At which share of Al replaced by Sn does the lattice parameter a of AlAs (zinc blende) reach 5.76 Å, within 0.01 Å? Calculations with PET-OMat-S in UPET 0.3.1 answer this. The search is limited to the settings 0, 6.25, 12.5 and 25 %, since runs are possible there and nowhere else.

The search starts at 0 %. The result is 5.73 Å.

The result of the first run, taken at an end of the available settings, is too low. This leaves the settings on one side only. With 6.25 %, the calculation gives 5.76 Å. This is within the tolerance. The search is complete.